Using PBEsol in Quantum ESPRESSO, we look for the pressure at which AlP (zinc blende) has a longitudinal speed of sound of 8.268 km/s, give or take 0.020 km/s. Calculations are only available at the following settings: 0, 1.5, 3 and 6 GPa.

To begin with, we calculate at 0 GPa and get 7.933 km/s. A first run at the outermost setting gave a value that was too low. The only way to go from there is toward the other end, so we tried 3 GPa next and got 8.109 km/s. Drawing a straight line through the last two results puts the target at about 5.7 GPa. We run at 6 GPa, the closest setting available, and get 8.258 km/s. That is within the tolerance, so the search stops here.